Question: which of these 8 crystals of three elements reaches a volume per atom of 15.5 Å³, within 0.4 Å³? We answer it with PET-OMAD-S in UPET 0.3.1, one candidate per run. Each candidate has a known mean atomic mass. You find it in the following table.

<table>
<tr><th>candidate</th><th>structure</th><th>mean atomic mass (u)</th></tr>
<tr><td>InBAs2</td><td>Cm</td><td>68.9</td></tr>
<tr><td>BaPO3</td><td>P2_1/c</td><td>43.3</td></tr>
<tr><td>Ga3In2N5</td><td>R3m</td><td>50.9</td></tr>
<tr><td>AlInS2</td><td>C2/c</td><td>51.5</td></tr>
<tr><td>Ca2HN</td><td>R-3m</td><td>23.8</td></tr>
<tr><td>Hf2TiSi6</td><td>C222</td><td>63.7</td></tr>
<tr><td>ReSeO6</td><td>P6/mmm</td><td>45.1</td></tr>
<tr><td>Al2InSb3</td><td>Imm2</td><td>89.0</td></tr>
</table>

Earlier results for crystals of three elements show a pattern. Those with a higher mean atomic mass mostly have a larger volume per atom. This guides our choice.

For InBAs2, the first candidate, the volume per atom is 20.4 Å³.

This is too high. So we pick a crystal with a lower mean atomic mass: AlInS2, with 51.5 u. It gives 23.2 Å³.

AlInS2 gives a result further from the target. This contradicts the rule of thumb. Other things besides the mean atomic mass matter. We keep searching. As the last value lies above the target, Ca2HN, with a lower mean atomic mass of 23.8 u, follows. It yields 15.6 Å³.

This matches the target of 15.5 Å³. The search ends here.